Find which of 13 films with (110) faces has a surface energy within 0.030 J/m² of 0.959 J/m². Each candidate is calculated in turn, using Stillinger-Weber in LAMMPS.

For reference, earlier calculations provide the mean nearest-neighbour distance of every candidate:

```
candidate,crystal structure,film,mean nearest-neighbour distance (Å)
HgS(110),zinc blende,14.6 Å,2.537
CdTe(110),zinc blende,6.8 Å,2.817
CdZnS2(110),I-42d,7.9 Å,2.396
CdS(110),zinc blende,8.2 Å,2.527
ZnS(110),zinc blende,7.6 Å,2.339
CdSe(110),zinc blende,10.8 Å,2.619
ZnTe(110),zinc blende,10.7 Å,2.642
GaN(110),zinc blende,11.1 Å,1.954
HgSe(110),zinc blende,10.9 Å,2.634
Cd2SeS(110),I-42d,8.4 Å,2.552
HgTe(110),zinc blende,14.0 Å,2.797
Zn2CdS3(110),Cmc2_1,11.7 Å,2.377
ZnSe(110),zinc blende,8.1 Å,2.455
```

Among films with (110) faces, a larger mean nearest-neighbour distance has mostly gone with a lower surface energy in earlier results, and we use this to choose.

1. We begin with CdSe(110), which gives 0.781 J/m².
2. The value is too low. Moving to a smaller mean nearest-neighbour distance, HgS(110) (2.537 Å) gives 0.662 J/m².
3. For HgS(110) the value moved the wrong way, so the mean nearest-neighbour distance is clearly not the only factor. The search carries on. Since the value falls short of the target, we choose a smaller mean nearest-neighbour distance: CdZnS2(110) (2.396 Å), which gives 1.032 J/m².
4. From the last two results, a straight line places the target at about 2.424 Å in mean nearest-neighbour distance. We take ZnSe(110) (2.455 Å) and obtain 0.950 J/m².

That is close enough to the target, so this crystal is the answer.